Biaxial strain in the (100) plane needed for a given density in ScAlO3 (Cm)

For ScAlO3 (Cm), the aim is to locate the biaxial strain in the (100) plane at which the density equals 3.539 g/cm³ within 0.006 g/cm³. The runs below were done with PBE in VASP 6.6.1. For this question the available runs cover -2, -1, 0, +1 and +2 % only.

At 0 %, the starting point, the calculation yields 3.473 g/cm³.

The value so far is too low, and since stretching a crystal usually lowers its density, the next setting to try is −1 %, which gives 3.505 g/cm³.

A straight line through the last two runs reaches the target at about −2.1 %. The nearest available setting is −2 %, which gives 3.541 g/cm³.

With this the result falls inside the tolerance, so no further runs are needed.